## Searching crystals of space group I4/mmm for a wanted effective hole mass

Which of 8 crystals of space group I4/mmm has an effective hole mass of 0.4 mₑ, within 0.1 mₑ? We calculate the effective hole mass with r2SCAN in VASP 6.6.1, one candidate at a time. Before these calculations, all structures were relaxed with PBEsol.

For each candidate, the minimum direct gap is already known from earlier calculations. The values are collected in the following table.

\begin{tabular}{lr}
\hline
candidate & minimum direct gap (eV) \\
\hline
Lu2InN3 & 1.333 \\
Li3SbO4 & 2.871 \\
Li3AsO4 & 2.566 \\
Pb3Te2S & 0.454 \\
Na2PtH4 & 2.551 \\
Li2PdH4 & 2.297 \\
Y2InN3 & 1.224 \\
Li3PO4 & 4.035 \\
\hline
\end{tabular}

Earlier results for crystals of space group I4/mmm show that those with a larger minimum direct gap mostly have a larger effective hole mass as well. We use this to guide the choice among the candidates.

1. The search opens with Na2PtH4, whose calculated effective hole mass is 2.4 mₑ.
2. That is too high, so next we take a crystal with a smaller minimum direct gap: Pb3Te2S, whose minimum direct gap is 0.454 eV. It gives 0.1 mₑ.
3. The result is below the target. We therefore move to a larger minimum direct gap and try Lu2InN3 (1.333 eV), which gives 0.4 mₑ.

This is the crystal that meets the target, found after three runs.